This entry records a search among 11 films with (11-20) faces that contain germanium for an electron affinity of 3.49 eV, within 0.03 eV. I run PBE in GPAW for one candidate at a time.

For reference, here is the band gap of every candidate from earlier calculations.

| candidate | crystal structure | film | band gap (eV) |
|---|---|---|---|
| Si3Ge4C(11-20) | P3m1 | 9.5 Å | 0.3 |
| Ge3C(11-20) | P6_3mc | 9.1 Å | 0.2 |
| Ge2SnPb(11-20) | R3m | 4.5 Å | 0.3 |
| Ge(11-20) | R-3 | 7.5 Å, H-capped | 1.0 |
| Ge2SnTe2Se(11-20) | P3m1 | 8.5 Å | 0.7 |
| ZnGeN2(11-20) | P3m1 | 4.8 Å | 0.5 |
| Si3Ge(11-20) | R3m | 7.8 Å, H-capped | 1.2 |
| CdGe2Te3(11-20) | – | 13 Å, Cd at the surface | 0.5 |
| GeSn3(11-20) | P3m1 | 6.8 Å, H-capped | 1.2 |
| Ge2SnTeSe2(11-20) | P3m1 | 4.2 Å | 1.0 |
| GeSn(11-20) | R-3m | 8.8 Å, H-capped | 0.3 |

Among films with (11-20) faces that contain germanium, a larger band gap has mostly gone with a smaller electron affinity in earlier results, so I let that guide which candidate to try. For Ge3C(11-20), the first candidate, I get 4.13 eV. Too high, so I move to a larger band gap and pick Ge2SnTe2Se(11-20) (0.7 eV). The result is 4.06 eV. The result is too high. Next is Si3Ge(11-20), whose band gap is larger at 1.2 eV, and it gives 3.49 eV. So this is the one, found after three runs.